This search covers 10 crystals of space group R3c. The goal is a formation energy of -1.6347 eV/atom within 0.0600 eV/atom, and we calculate candidates one at a time using vdW-DF-C09 in SIESTA.

Below is the mean atomic mass for all candidates, known before the search starts.

| candidate | mean atomic mass (u) |
|---|---|
| RuBiO3 | 72 |
| LuAlO3 | 50 |
| AlBiO3 | 57 |
| LiTaO3 | 47 |
| SrHgCl3 | 79 |
| LaBiO3 | 79 |
| SrHgBr3 | 106 |
| ScBiO3 | 60 |
| BiFeO3 | 63 |
| TaAgO3 | 67 |

Earlier results for crystals of space group R3c show that those with a higher mean atomic mass mostly have a higher formation energy, which helps choose where to look next. The first candidate is SrHgCl3, and its formation energy comes out as -1.8010 eV/atom. Too low a value calls for a higher mean atomic mass. The candidate SrHgBr3, with 106 u, is calculated next and gives -1.6528 eV/atom. This crystal meets the requirement, which finishes the search after two runs.